Finding the biaxial strain in the (001) plane that gives BaTiO3 (Amm2) the right density

To settle which biaxial strain in the (001) plane yields a density of 5.658 g/cm³ for BaTiO3 (Amm2), within 0.010 g/cm³, a series of MACE-MPA-0 calculations was run in MACE. Because runs can only be performed at 0, +1, +2 and +3 %, the question comes down to choosing among these settings.

A first calculation at +3 % yields 5.485 g/cm³. It is known that stretching a crystal usually lowers its density. Since the value found so far is too low, the search shifts accordingly to +2 %, where the result is 5.572 g/cm³. Fitting a straight line to the last two points puts the target near +1.0 %. At +1 %, the nearest setting available, the result is 5.658 g/cm³. This result is close enough to the target of 5.658 g/cm³, and the search stops.